To find the strain along [0001] under uniaxial stress at which the mean nearest-neighbour distance of V2GaN (P6_3/mmc) is 2.1803 Å, within 0.0004 Å, I ran a series of calculations with CHGNet 0.3.0 in the chgnet package. Bear in mind that the calculations can be set up at -2, -1, 0, +1 and +2 % and at no other settings.

The first setting was 0 %, with a result of 2.1780 Å. The value so far was too low, and since stretching a crystal usually moves its atoms apart, the next setting had to lie on the side that corrects this. I chose +1 %, which gave 2.1805 Å. Since this lies within the tolerance, the search was complete after two runs.